The aim is to find the biaxial strain in the (010) plane that brings the band gap of KLaPdO3 (C2/m) to 0.368 eV, within 0.005 eV. Each run is an optB88-vdW calculation in CP2K. The structures used here come from an earlier relaxation with PBE. For reference, the available settings are -1.6, -0.8, 0 and +0.8 %, and no others.

At +0.8 %, the first calculation yields 0.466 eV. A value above the target at the outermost setting leaves settings on one side only. The next, -0.8 %, yields 0.404 eV. A straight line through the last two runs reaches the target at about -1.73 %. The nearest available setting is -1.6 %, which gives 0.368 eV. This lies within the tolerance, so the search ends after three runs.

All runs described so far appear in the following table, in the order they were carried out.

\begin{tabular}{lr}
\hline
strain (\%) & band gap (eV) \\
\hline
0.8 & 0.466 \\
-0.8 & 0.404 \\
-1.6 & 0.368 \\
\hline
\end{tabular}